The task is to find the share of Mg replaced by Ba that brings the mean nearest-neighbour distance of MgO (rock salt) to 2.72 Å, within 0.02 Å. Each run uses r2SCAN+D4 in VASP. Only the settings 0, 25, 50, 75 and 100 % are available for this search.

At 50 %, the first calculation gives 2.53 Å.

Too low so far. Since one run cannot show the direction, the search tries 75 % next, which gives 2.67 Å.

The value moved toward the target without reaching it. A run further on, at 100 %, gives 2.76 Å.

No available setting meets the target of 2.72 Å. It lies between the results for the neighbouring settings 75 % and 100 %, neither of which comes close enough. The nearer one, 100 %, gives 2.76 Å, and linear interpolation places the target near 89 %.